We search 9 crystals of three elements for a volume per atom of 16.359 Å³, allowing 0.700 Å³. The volume per atom of each candidate is computed separately with PET-OMat-S in UPET. For every candidate, the mean atomic mass is known beforehand and given below.

```
candidate,mean atomic mass (u)
GePb4C3 (P-4m2),117
CsMn2P2 (I4/mmm),61
SmAlGe (I4_1md),83
MnCdO3 (I4/mcm),43
FeAgP (P-62m),65
Zr2Nb3N5 (P-6m2),53
BaMg2Sb2 (P4/nmm),86
DyH3O3 (P6_3/m),31
InAuSn2 (P-3m1),137
```

In earlier results for crystals of three elements, the mean atomic mass and the volume per atom mostly rose together, with a higher mean atomic mass matching a larger volume per atom. This informs which candidate comes next.

Starting with SmAlGe, we obtain 21.892 Å³. To bring the value down, the next candidate has a lower mean atomic mass. This is CsMn2P2 at 61 u, giving 21.697 Å³. This is too high, so the next candidate has a lower mean atomic mass: MnCdO3, with 43 u. It gives 10.873 Å³. The straight line through the last two results reaches the target at a mean atomic mass of about 52 u. Next is Zr2Nb3N5, whose mean atomic mass of 53 u is nearest, and the result is 11.582 Å³. Status: no match found. The rule guiding the search, together with the results so far, puts the required mean atomic mass between 53 u and 61 u. None of the candidates not yet computed lies there. Closest result: Zr2Nb3N5, with 11.582 Å³.